This section searches for the thickness of a film with (100) faces that gives Ga3Co (P4_2/mnm) a mean nearest-neighbour distance of 2.3871 Å, with a tolerance of 0.0003 Å. All runs use PET-OMat-S, as implemented in UPET. Calculations are available only at 6.3, 9.4, 12.5 and 15.7 Å.

A first calculation at 9.4 Å gives 2.3966 Å. The value is above the target. Since a single run gives no direction, a second run follows at 6.3 Å, with 2.4170 Å. Reversing the direction, the next run at 15.7 Å gives 2.3869 Å. The target value 2.3871 Å is reached within the tolerance, which ends the search.